The question is which of 10 films that contain aluminium reaches a minimum direct gap of 3.63 eV, within 0.20 eV. Each candidate is calculated in turn, with PBEsol in CP2K.

Earlier calculations give the mean nearest-neighbour distance of each candidate. The table lists them.

```
candidate         crystal structure    film  mean nearest-neighbour distance (Å)
AlAs(11-20)                wurtzite   8.1 Å                                2.448
YAl2N3(10-10)                 P-3m1  13.4 Å                                1.949
VAlO4(100)                    I-4m2   5.5 Å                                1.767
Al2O3(0001)                    R-3c  10.8 Å                                1.816
AlPO4(110)                   C222_1  10.2 Å                                1.586
Al2GaAs2P(11-20)               P3m1   4.0 Å                                2.369
LiAlBr4(100)                   Cmmm  12.6 Å                                2.471
TaAlO4(001)                    P2/c   7.3 Å                                1.869
AlIn2As2P(010)                 Imm2  12.5 Å                                2.501
AlInSbP(11-20)                 P3m1   8.5 Å                                2.511
```

Earlier results for films that contain aluminium show a trend. Those with a larger mean nearest-neighbour distance mostly have a smaller minimum direct gap. This guides the choice of candidates. First candidate: Al2GaAs2P(11-20). Its minimum direct gap comes out at 1.96 eV. Below the target. Next candidate: TaAlO4(001), with a smaller mean nearest-neighbour distance of 1.869 Å. Result: 3.09 eV. A straight line through the last two results puts the target at a mean nearest-neighbour distance of about 1.630 Å. Of the candidates left, AlPO4(110) comes nearest with 1.586 Å, and it gives 5.12 eV. A straight line through the last two results puts the target at a mean nearest-neighbour distance of about 1.794 Å. Closest among those left is Al2O3(0001) (1.816 Å), which gives 4.92 eV. Search ended. Based on the results so far and the search rule, the wanted crystal should have a mean nearest-neighbour distance between 1.816 Å and 1.869 Å. No untried candidate lies in this range. The closest result was that of TaAlO4(001), with 3.09 eV.